Among 14 films that contain oxygen, the aim is to find one whose electron affinity equals 4.555 eV to within 0.100 eV. Candidates are calculated one after another with LDA in the unnamed plane-wave code. Earlier calculations provide the mean nearest-neighbour distance for all candidates. These values are collected below.

| candidate | crystal structure | film | mean nearest-neighbour distance (Å) |
|---|---|---|---|
| Sr2HfSnO6(100) | I4/m | 8.5 Å | 2.085 |
| ZrTi3O8(010) | Cmmm | 9.8 Å | 1.893 |
| Ag2O(111) | Pn-3m | 5.4 Å | 2.017 |
| CeO2(100) | I4_1/amd | 8.5 Å | 2.127 |
| SrLaCuO4(100) | I4mm | 3.8 Å | 2.066 |
| NaNbO3(11-20) | R3c | 10.8 Å | 1.950 |
| La3LuO6(010) | Cm | 7.7 Å | 2.210 |
| YBiTeO2(100) | I4mm | 7.8 Å | 2.331 |
| LiNbO2(11-20) | P6_3/mmc | 7.2 Å | 1.960 |
| GeO2(0001) | P3_121 | 7.5 Å | 1.744 |
| Sr2ZrTiO6(100) | I4/m | 5.6 Å | 1.986 |
| Bi2SeO2(100) | I4/mmm | 7.7 Å | 2.294 |
| GaCuO2(10-10) | P6_3/mmc | 12.7 Å | 1.846 |
| SiGeN2O(100) | P2_1 | 19.1 Å | 1.677 |

Among films that contain oxygen, a larger mean nearest-neighbour distance mostly goes with a smaller value of electron affinity, according to earlier results. The search makes use of this. The first candidate is Bi2SeO2(100), with an electron affinity of 3.676 eV. Because the result is too low, CeO2(100) is calculated next. Its mean nearest-neighbour distance of 2.127 Å is smaller, and it yields 3.788 eV. Too low a value calls for a smaller mean nearest-neighbour distance, so Ag2O(111) (2.017 Å) follows. It gives 4.876 eV. A linear estimate from the last two results puts the target near a mean nearest-neighbour distance of 2.049 Å. The nearest remaining candidate is SrLaCuO4(100) (2.066 Å), which yields 4.581 eV. This is the crystal that was looked for, and the search ends.